Which of 12 crystals of space group P321 has a band gap of 2.94 eV, within 0.30 eV? To find out, we calculate the band gap with PBEsol in VASP, one candidate at a time.

To guide the search, the mean atomic mass of each candidate is listed below:

| candidate | mean atomic mass (u) |
|---|---|
| Zr3Hf3C4N2 | 74 |
| Si3Sn2C | 56 |
| K3Sb2Cl9 | 49 |
| TaNbCN | 75 |
| Li2GeF6 | 22 |
| NbVN2 | 43 |
| Na2TeO3 | 37 |
| Li2SiF6 | 17 |
| InF3 | 43 |
| CaCO3 | 20 |
| LiCu2H6 | 16 |
| Sr3TaIn3Si2O14 | 46 |

Past results for crystals of space group P321 point the way, since a higher mean atomic mass in these crystals has mostly come with a smaller band gap.

First up is CaCO3, and its band gap is 4.94 eV. That is too high, so the next pick has a higher mean atomic mass: NbVN2, at 43 u. It gives 0.00 eV. The linear estimate from the last two results is a mean atomic mass of about 29 u. That makes Li2GeF6, with 22 u, the nearest remaining match, and it gives 6.31 eV. The last two results, joined by a straight line, reach the target at a mean atomic mass of about 33 u. Among the remaining crystals, Na2TeO3 is nearest with 37 u, giving 3.01 eV. So this is the crystal we set out to find, and it took four runs to get there.